**How the mean nearest-neighbour distance of OsB2 (Pmmn) depends on biaxial strain in the (010) plane: status of the search**

The aim of this search is the biaxial strain in the (010) plane that brings the mean nearest-neighbour distance of OsB2 (Pmmn) to 1.9090 Å within 0.0006 Å. All runs use MACE-MPA-0 in MACE 0.3.16. Runs are possible only at -1.2, 0, +1.2 and +2.4 %, so the answer has to come from these settings.

I started at 0 %, which gives 1.9027 Å. The result lies below the target. To find out which way to go, I added a run at +1.2 %, with a result of 1.8996 Å. The last step went the wrong way, so I went to -1.2 % on the other side. It gives 1.9086 Å. This result lies within the tolerance, and I ended the search at this point.